Screening crystals that contain tellurium for a given density

Search over 9 crystals that contain tellurium for a density of 6.641 g/cm³, within 0.050 g/cm³. Method: LDA. Program: CP2K. One candidate per run. Known mean atomic mass for each candidate:

```
candidate             mean atomic mass (u)
ZrPbTe3 (R3m)                          136
In3BiTe5Se (Cm)                        127
AlSb2AsTe5 (P3m1)                      109
TlCuTe2 (I-42d)                        131
Ca4Te3Se (Pm-3m)                        78
GaGeSb3Te7 (P3m1)                      117
Zn2Sn2TeSe3 (P4/mmm)                    92
Zn5CdTe6 (P31m)                        100
BiSbTeSe2 (P2/m)                       123
```

For crystals that contain tellurium, mean atomic mass and density mostly rise together: a higher mean atomic mass, a higher density. This guides which candidate comes next.

1. The first candidate is TlCuTe2. Its density is 7.178 g/cm³.
2. Too high, so the search moves to a lower mean atomic mass. GaGeSb3Te7 has 117 u and gives 6.674 g/cm³.

This crystal meets the target. Done.